### Selection by band gap within crystals that contain gallium

Which of 11 crystals that contain gallium has a band gap of 1.91 eV, to within 0.08 eV? To answer this, candidates are calculated one after another with PBE, using the unnamed code. The table below records the formation energy of the candidates, taken from earlier calculations.

```
candidate	structure	formation energy (eV/atom)
Zr2Ti2Al3Ga	P2/m	-0.41
GaIn2P3	Imm2	-0.29
GaAlSb2	C2/m	0.03
GaIn4Sb5	I-4m2	-0.11
YSc2GaN4	I4/mmm	-1.26
GaIn3Sb2As2	Fmm2	-0.17
AlGa5N6	R3	-0.60
AlGa5P6	R3	-0.46
Al5GaN6	P31m	-1.22
AlGaIn2Se6	Cm	-0.55
LaY2GaO6	P3m1	-2.85
```

Within crystals that contain gallium, earlier results suggest that the band gap is mostly smaller where the formation energy is higher. The candidates are chosen with this in mind.

The search started from YSc2GaN4, for which the calculated band gap is 0.56 eV. The result lies below the target. Accordingly, LaY2GaO6 was selected, whose formation energy of -2.85 eV/atom is lower. Its calculation yielded 1.91 eV. This crystal meets the requirement, and the search is accordingly closed.